Screening of films with (010) faces that contain antimony for surface energy

For 12 films with (010) faces that contain antimony, the question is which one reaches a surface energy of 0.391 J/m² within 0.020 J/m². One candidate after another is calculated with r2SCAN, using VASP 6.6.1.

Values of the mean nearest-neighbour distance, taken from earlier calculations, are shown for every candidate in the table.

| candidate | crystal structure | film | mean nearest-neighbour distance (Å) |
|---|---|---|---|
| AlIn2Sb3(010) | Imm2 | 6.8 Å | 2.7533 |
| In3Sb2As(010) | Imm2 | 20.3 Å | 2.7127 |
| Al2GaSb2As(010) | Imm2 | 19.1 Å | 2.5322 |
| Al5SbAs3P(010) | Cm | 4.1 Å | 2.3742 |
| GaIn2Sb2As(010) | Imm2 | 5.7 Å | 2.8098 |
| Al2GaSb3(010) | Imm2 | 13.1 Å | 2.6621 |
| Al4SbAs3(010) | Cm | 10.3 Å | 2.4642 |
| CdSb(010) | Pbca | 12.4 Å | 2.8073 |
| Ga3Sb2As(010) | Imm2 | 12.7 Å | 2.5202 |
| Al3Sb2As(010) | Imm2 | 12.7 Å | 2.5316 |
| AlGa2Sb2As(010) | Imm2 | 8.6 Å | 2.5476 |
| Ge2BiSbTe5(010) | Cm | 6.1 Å | 2.7708 |

Previous results show a trend within films with (010) faces that contain antimony: a larger mean nearest-neighbour distance mostly goes with a lower surface energy. The search uses this to choose. First in line is Ga3Sb2As(010). Its calculated surface energy is 0.561 J/m². Because the last result is too high, In3Sb2As(010) is chosen next for its larger mean nearest-neighbour distance, 2.7127 Å. It yields 0.445 J/m². From a straight line through the two latest points, a mean nearest-neighbour distance of about 2.8023 Å is expected to meet the target. Next comes CdSb(010), whose mean nearest-neighbour distance of 2.8073 Å is the closest available, with a result of 0.391 J/m². That crystal meets the target of 0.391 J/m², and the search stops here.